At which thickness of a film with (010) faces does the ionisation energy of Bi2O3 (P2_1/c) reach 5.107 eV, within 0.010 eV? We answer this with PBEsol calculations in GPAW 26.7.0. We can run the calculations only at 4, 8.1, 12.1 and 16.2 Å.

The first run, at 4 Å, gives 5.355 eV. We begin at the edge of the range and get a value that is too high. This leaves one direction open, so we continue with 12.1 Å and obtain 5.073 eV. The target lies between the results at 4 Å and 12.1 Å, so we try 8.1 Å, which lies between them. It gives 5.105 eV. That is close enough to the target of 5.107 eV, and the search ends.